### Determination of the biaxial strain in the (0001) plane that yields a target minimum direct gap in Ge2Sb2Te5 (P-3m1)

This section determines the biaxial strain in the (0001) plane at which the minimum direct gap of Ge2Sb2Te5 (P-3m1) equals 0.231 eV to within 0.005 eV, using rev-vdW-DF2 calculations in Quantum ESPRESSO 7.5. Within the present scheme, calculations are possible exclusively at 0, +1.5, +3 and +4.5 %.

The first run, at +1.5 %, gives 0.278 eV. This exceeds the target. To establish which way the value changes, a second run is made at 0 %, with the result 0.288 eV. The value moved away from the target. Reversing direction, the run at +4.5 % gives 0.187 eV. From a linear estimate based on the last two runs, the target lies at about +2.5 %. The next run is therefore made at +3 %, the nearest available setting, and gives 0.229 eV. Since this is within the tolerance, the search terminates here, having required four runs.

For reference, the runs described above are tabulated below in the sequence in which they were carried out.

\begin{tabular}{lr}
\hline
strain (\%) & minimum direct gap (eV) \\
\hline
1.5 & 0.278 \\
0 & 0.288 \\
4.5 & 0.187 \\
3 & 0.229 \\
\hline
\end{tabular}